We want to find, among 12 crystals that contain caesium, one with a band gap of 6.3 eV (within 0.1 eV). Each candidate is calculated in turn using HSE06@PBE in GPAW 26.7.0. Before these calculations, the structures had been relaxed with a different method, r2SCAN. The table below lists the mean atomic mass of each candidate, which is known in advance.

| candidate | structure | mean atomic mass (u) |
|---|---|---|
| CsLiZnF4 | P4/mmm | 40.2 |
| CsRbBr2O6 | R3m | 47.4 |
| Cs2TlMoF6 | Fm-3m | 68.0 |
| Cs4ZnHgCl8 | Pm | 77.2 |
| CsAuI3 | I4/mmm | 142.1 |
| Cs2ZrI6 | Fm-3m | 124.3 |
| Cs2K3LiTeO2 | P-4m2 | 61.1 |
| Cs2TaAgS4 | Fddd | 85.4 |
| Cs3ZnBr5 | I4/mcm | 96.0 |
| CsCdBr2Cl | P4/mmm | 88.1 |
| CsAgCl2 | P-3m1 | 77.9 |
| Cs4CdPb3Br12 | Im-3m | 111.2 |

Earlier results for crystals that contain caesium suggest that a higher mean atomic mass usually goes with a smaller band gap, and we use that to guide the choice.

I started with Cs2TlMoF6, whose band gap comes out as 3.5 eV.

Too low, so the next choice is CsLiZnF4, whose mean atomic mass is lower at 40.2 u. The result is 6.3 eV.

With this result the crystal counts as a match for 6.3 eV, and no further candidates need to be checked.